### Finding the strain along [001] under uniaxial stress that gives ReMo3S8 (Pmm2) a chosen volume per atom

At which strain along [001] under uniaxial stress does the volume per atom of ReMo3S8 (Pmm2) reach 17.10 Å³, within 0.01 Å³? Calculations with PBE+D3(BJ) in VASP answer this. Only the settings -0.5, 0, +0.5 and +1 % are available for runs.

Starting at 0 %, the calculation gives 17.15 Å³. Here the value is too high, and stretching a crystal usually gives it more volume. This points to -0.5 % as the next setting, which yields 17.10 Å³. This meets the target of 17.10 Å³ within the tolerance, and no further runs are needed.